### Matching a required mean nearest-neighbour distance across crystals that contain silicon

Which of the 10 crystals that contain silicon has a mean nearest-neighbour distance of 2.252 Å, within 0.020 Å? To answer this, candidates were calculated one after another with r2SCAN in VASP. Below, the candidates are listed together with their previously known mean atomic mass.

```
candidate   structure  mean atomic mass (u)
Si2GeSnC2        Imm2                 45.26
SiGeAs2O         P2_1                 53.31
NbSi2GeO8          Pm                 29.14
Ni2MoSi3          R3m                 49.60
Zn2SiGeAs4         Pc                 66.40
SiGe3             R3m                 61.49
Si4Ge4SnC          Cm                 53.36
Pd3PtSi3Ge         Cc                 83.90
WSiC2          P6_3mc                 58.99
CoPtSiGe       Pmc2_1                 88.68
```

Among crystals that contain silicon, earlier results show that a higher mean atomic mass generally goes with a larger mean nearest-neighbour distance. This trend guided the choice of candidates.

The first candidate, Si2GeSnC2, gave a mean nearest-neighbour distance of 2.047 Å. With the result below the target, the search moved to SiGe3, whose mean atomic mass is higher at 61.49 u, and obtained 2.417 Å. Joining the last two results by a straight line gives a mean atomic mass of approximately 54.25 u for the target. The candidate nearest to this, Si4Ge4SnC (53.36 u), returned 2.239 Å. This crystal thus satisfies the target of 2.252 Å and concludes the search.